The 10 crystals of space group I4mm that contain oxygen are searched for an elastic constant C44 of 68 GPa, within 3 GPa, by calculating one candidate at a time with MACE-MPA-0+D3(BJ) in MACE 0.3.16. The table lists the formation energy of each candidate, as obtained in earlier calculations.

| candidate | formation energy (eV/atom) |
|---|---|
| BaLaGaO4 | -2.886 |
| ZnSn7O8 | -1.465 |
| MgSn3O4 | -1.710 |
| Sr3HfGeO7 | -3.055 |
| ZnPb3O4 | -1.234 |
| Na2InAgO2 | -0.941 |
| ScBiTeO2 | -1.991 |
| YGaPbO4 | -2.345 |
| MgSn7O8 | -1.612 |
| ScBiSeO2 | -2.097 |

Earlier results for crystals of space group I4mm that contain oxygen show that a higher formation energy mostly goes with a lower elastic constant C44. This guides the choice among the candidates.

For ScBiTeO2, the first candidate, the elastic constant C44 is 23 GPa. This is too low, so a crystal with a lower formation energy comes next: BaLaGaO4, with -2.886 eV/atom. It gives 53 GPa. Too low, hence a lower formation energy. Sr3HfGeO7, at -3.055 eV/atom, gives 74 GPa. Search ended without a match after three runs. From the results and the search rule, the wanted crystal should have a formation energy between -3.055 eV/atom and -2.886 eV/atom, but no untried candidate falls in that range. Closest result: Sr3HfGeO7, at 74 GPa.